Among 12 crystals of two elements, we look for one with a maximum zone-centre phonon frequency without LO shift of 171 cm⁻¹, to within 20 cm⁻¹. Candidates are calculated one after another with revPBE in Quantum ESPRESSO. The table below gives the known mean atomic mass of each candidate.

```
candidate    structure  mean atomic mass (u)
InP           wurtzite                    73
InAs       zinc blende                    95
AlSb          wurtzite                    74
YBi          rock salt                   149
MgAu         CsCl type                   111
AlN           wurtzite                    20
SiC           wurtzite                    20
InSb          wurtzite                   118
LuTe         rock salt                   151
HfN          rock salt                    96
ZrN          rock salt                    53
HfC          rock salt                    95
```

Among crystals of two elements, a higher mean atomic mass has mostly gone with a lower maximum zone-centre phonon frequency without LO shift in earlier results. The search uses this as a guide.

We start with InAs. The result is 194 cm⁻¹. Since the value exceeds the target, we move to a higher mean atomic mass and take HfN, whose mean atomic mass is 96 u. The result is 476 cm⁻¹. For HfN, the value moved away from the target. This shows that the mean atomic mass is not the only factor. We continue. Since the value exceeds the target, we move to a higher mean atomic mass and take LuTe, whose mean atomic mass is 151 u. The result is 139 cm⁻¹. From the last two results, a straight line places the target near a mean atomic mass of 146 u. Nearest among those left: YBi (149 u). Result: 133 cm⁻¹. YBi breaks the rule of thumb: its result is further from the target. Other factors than the mean atomic mass matter here. The search continues. To raise the result, InSb is taken next, with a lower mean atomic mass of 118 u. It gives 161 cm⁻¹. The result is within the tolerance, so this is the crystal that was looked for.